Matching a desired maximum gap near the Fermi level within a set of iron-doped crystals

The question here is which of 13 iron-doped crystals has a maximum gap near the Fermi level of 0.37 eV, within 0.04 eV. The maximum gap near the Fermi level is calculated one candidate at a time with r2SCAN in VASP. The table below gives the distance to the site's neighbours of the candidates, as obtained in earlier calculations.

| candidate | crystal structure | defect | mean distance to neighbours (Å) |
|---|---|---|---|
| SiO2 | P6_322 | Fe-doped, cell of 36 atoms | 1.784 |
| MgMnO2 | C2/m | Fe-doped, cell of 32 atoms | 2.181 |
| Si | diamond | Fe-doped, cell of 32 atoms | 2.256 |
| TiPN3 | Amm2 | Fe-doped, cell of 30 atoms | 1.951 |
| Zn2SeS | P3m1 | Fe-doped, cell of 32 atoms | 2.384 |
| NaBeAs | P6_3/mmc | Fe-doped, cell of 24 atoms | 2.335 |
| InP | zinc blende | Fe-doped, cell of 32 atoms | 2.366 |
| Si3GeO8 | Immm | Fe-doped, cell of 36 atoms | 1.857 |
| In2AsP | P3m1 | Fe-doped, cell of 36 atoms | 2.411 |
| Si5SnC6 | P31m | Fe-doped, cell of 36 atoms | 2.010 |
| GaAs | zinc blende | Fe-doped, cell of 32 atoms | 2.427 |
| LiO | P6_3/mmc | Fe-doped, cell of 72 atoms | 2.033 |
| AlGaIn2As4 | P-42m | Fe-doped, cell of 32 atoms | 2.445 |

The choice of candidates is guided by earlier results for iron-doped crystals, in which a larger distance to the site's neighbours mostly came with a smaller maximum gap near the Fermi level. The search begins with Fe-doped LiO. Its calculated maximum gap near the Fermi level is 0.92 eV. Since the value is too high, the next candidate is Fe-doped Si, with a larger distance to the site's neighbours of 2.256 Å. Its result is 0.66 eV. To bring the value down, we go to a larger distance to the site's neighbours. The candidate Fe-doped InP, at 2.366 Å, gives 0.56 eV. The result lies above the target. We therefore move to a larger distance to the site's neighbours and calculate Fe-doped AlGaIn2As4 (2.445 Å), which yields 0.37 eV. This crystal is the one sought, and the search ends with four runs in total.